Calculations with PET-OMAD-S in UPET are used to find the biaxial strain in the (110) plane that brings the strain normal to the plane of TiNiSi2 (P4/mmm) to 0.87 % within 0.10 %. Calculations are available only at the following settings: -1.5, -0.75, +0.75 and +1.5 %.

The starting point is -0.75 %. The result there is 0.52 %. At this stage the result is too low. It is known that a crystal that is stretched in a plane usually gets thinner across it. The search therefore moves to -1.5 %, where the value is 1.14 %. No setting is found. The target of 0.87 % falls between the results of -1.5 % and -0.75 %, which are adjacent settings, and neither is within the tolerance. The result for -1.5 %, 1.14 %, is the closer of the two. Linear interpolation gives about -1.17 % as the setting that would meet the target.